This part of the data set asks which of 8 films with (110) faces has an electron affinity of 2.3 eV, within 0.1 eV. The electron affinity is calculated for one candidate at a time with r2SCAN+rVV10 in VASP 6.6.1. All crystal structures in this set come from an earlier relaxation with LDA. For each candidate, the band gap is already known from previous calculations. These values are listed below.

```
candidate	crystal structure	film	band gap (eV)
In2SbP(110)	–	9 Å, P at the surface	0.8
Pb2SeS(110)	P4/mmm	11.9 Å	1.3
TiO2(110)	I4_1/amd	6.6 Å	2.6
In2SbAs(110)	–	9 Å, As at the surface	0.9
MgO(110)	zinc blende	6.4 Å	3.5
InSb(110)	–	9 Å, Sb at the surface	0.9
K2Se3(110)	Cmc2_1	17.9 Å	1.1
InAs(110)	zinc blende	10.7 Å	1.0
```

Among films with (110) faces, earlier results suggest that the electron affinity mostly falls as the band gap rises. The search uses this to choose the next candidate.

For the first candidate, In2SbP(110), the calculation gives 4.3 eV.

That is above the target. The next candidate therefore has a larger band gap: MgO(110), at 3.5 eV, which gives 2.4 eV.

The search stops here, since this crystal is the one that was looked for.